Here the question is which of 11 crystals that contain ruthenium gives a density of 4.4 g/cm³. A deviation of 0.2 g/cm³ is allowed. The density is calculated candidate by candidate, using PBEsol in Quantum ESPRESSO.

The mean atomic mass is already available for all candidates. The table gives it.

| candidate | mean atomic mass (u) |
|---|---|
| Ru2Si3 (Pbcn) | 57.28 |
| NiRu (P4/nmm) | 79.88 |
| KScRu2O6 (P4/mmm) | 38.22 |
| Al5Rh4Ru (P4/m) | 64.76 |
| Cu3Ru (P-6m2) | 72.93 |
| Ru3Ge2 (P-6m2) | 89.69 |
| La2GaRuO6 (P4/mmm) | 54.46 |
| Al3CuRu2 (P4/mmm) | 57.77 |
| Sr2RuS2O2 (I4/mmm) | 53.20 |
| TiRuS4 (Cmmm) | 46.20 |
| Ru2SiGe (P4/mmm) | 75.71 |

Among crystals that contain ruthenium, a higher mean atomic mass mostly goes with a higher density. Earlier results show this. We use it to pick the next candidate.

Start with La2GaRuO6. The calculation gives 7.6 g/cm³. The result is above the target. A crystal with a lower mean atomic mass is needed. TiRuS4 has a mean atomic mass of 46.20 u, and it gives 4.3 g/cm³. This is the crystal we were looking for.